Here the search runs over crystals, not settings: 11 films with (110) faces, each calculated in turn with PBEsol in SIESTA 5.4.2, until one has an electron affinity of 2.887 eV within 0.100 eV. The structures themselves were relaxed with r2SCAN, not with the method used for the values. Earlier calculations give the band gap of each candidate:

```
candidate       crystal structure              film  band gap (eV)
Si(110)                      Ia-3   4.7 Å, H-capped           2.06
AlN(110)              zinc blende            15.5 Å           2.73
Cd3TeSe2(110)              Cmc2_1             4.3 Å           2.41
WSnO4(110)                 I4_1md             4.8 Å           3.42
Ba2FeBiO6(110)              Fm-3m             8.7 Å           0.31
LaSO(110)                    Cmce            13.4 Å           1.73
AlAs(110)             zinc blende            12.1 Å           1.01
ZrSiO4(110)              I4_1/amd             4.7 Å           3.77
Cs2PtH3F3(110)               Fmm2            12.4 Å           2.34
SiC(110)              zinc blende  12.3 Å, H-capped           1.69
K2NaAlF6(110)               Fm-3m             5.7 Å           5.73
```

Earlier results for films with (110) faces show that those with a larger band gap mostly have a smaller electron affinity. We use this to guide the choice. Candidate one is SiC(110), and its electron affinity is 3.363 eV. Since the value is too high, the next candidate has a larger band gap: Cd3TeSe2(110) with 2.41 eV, giving 3.447 eV. The result for Cd3TeSe2(110) moved away from the target, against the rule of thumb, so band gap is not all that counts. We continue the search. To come down, we choose WSnO4(110), whose band gap is larger, at 3.42 eV. Its result is 2.752 eV. Fitting a straight line to the last two points suggests a band gap of about 3.22 eV. The candidate closest to that is AlN(110) (2.73 eV): 2.912 eV. That matches 2.887 eV closely enough, and we have found our crystal.